Matching a set density for Mo2Te2SeS (P3m1) by varying the biaxial strain in the (0001) plane

The density of Mo2Te2SeS (P3m1) is calculated at several values of biaxial strain in the (0001) plane with SevenNet-0+D3(BJ) in SevenNet, until it reaches 7.05 g/cm³ to within 0.01 g/cm³. Results can only be obtained for -1.5, -0.75, 0, +0.75 and +1.5 %.

At 0 %, the first calculation gives 7.19 g/cm³. At this stage the result is too high. It is known that stretching a crystal usually lowers its density, so the search moved to +0.75 %, which gave 7.12 g/cm³.

On a linear estimate from the two latest runs, the target lies near +1.50 %. The nearest setting is +1.5 %, giving 7.05 g/cm³. That is close enough to the target of 7.05 g/cm³, and the search stops after three runs.